The aim was to find the biaxial strain in the (001) plane at which the mean nearest-neighbour distance of TiNbGa2 (Pmmm) came to 2.7457 Å, within 0.0007 Å. The runs used PBEsol in Quantum ESPRESSO. Only a fixed set of settings was available for the simulations: -2.25, -1.5, -0.75 and 0 %.

The initial run was made at 0 % and gave 2.7607 Å. With the current value too high, the search drew on a basic fact: stretching a crystal usually moves its atoms apart. Following it, the next run was made at −0.75 % and gave 2.7600 Å. That step went the right way but not far enough, so the next run was at −1.5 %, further on. It gave 2.7573 Å. Since the last step had not gone far enough, a run at −2.25 % followed. It gave 2.7458 Å. This result fell within the tolerance, so no further runs were needed. In all, the search took four runs.